## Screening crystals that contain molybdenum by minimum direct gap

We look for a crystal among 14 crystals that contain molybdenum with a minimum direct gap of 0.96 eV. A result within 0.03 eV counts. Each candidate is calculated on its own with rev-vdW-DF2 in CP2K.

Earlier calculations give the mean nearest-neighbour distance for each candidate. They are listed in the table below.

```
candidate         mean nearest-neighbour distance (Å)
W3MoTe8 (Imm2)                                 2.7570
WMoTe2S2 (Cm)                                  2.5173
WMo3S8 (Pmm2)                                  2.4176
WMoO6 (Pmc2_1)                                 1.7846
MoS2 (P6_3/mmc)                                2.4166
WMoSe2S2 (Pm)                                  2.4602
MoTe2 (P6_3/mmc)                               2.7551
WMo3S8 (P-6m2)                                 2.4223
Mo2SeS3 (Pmc2_1)                               2.4435
MoSeS (Pm)                                     2.4673
WMoTe4 (Pmma)                                  2.7559
WMoSe3S (P3m1)                                 2.5077
Mo4Te7S (Cm)                                   2.6692
Mo4Se5S3 (P3m1)                                2.4928
```

The choice was guided by earlier results for crystals that contain molybdenum. In that group, those with a larger mean nearest-neighbour distance mostly have a smaller minimum direct gap.

1. Our first candidate is MoSeS, with a calculated minimum direct gap of 1.08 eV.
2. That value is too high. We move to a larger mean nearest-neighbour distance and take WMoTe2S2, whose mean nearest-neighbour distance is 2.5173 Å. The result is 1.08 eV.
3. The result is above the target. The next candidate should have a larger mean nearest-neighbour distance. We choose MoTe2, at 2.7551 Å. It gives 0.96 eV.

It meets the target within the tolerance. The search needed three runs to find this crystal.